The aim here is to find the biaxial strain in the (10-10) plane at which the volume per atom of AlB4N5 (R3m) equals 6.745 Å³ to within 0.020 Å³. The calculations use PBEsol as implemented in VASP. Calculations are available only at -2, -1, 0, +1 and +2 %.

A first calculation at +1 % yields 6.856 Å³. So far the value is too high. It is known that stretching a crystal usually gives it more volume. The next run accordingly used -1 % and obtained 6.636 Å³.

A straight line through the last two runs reaches the target at about 0.0 %. The nearest available setting is 0 %, which gives 6.745 Å³. With this result inside the tolerance, the search is complete.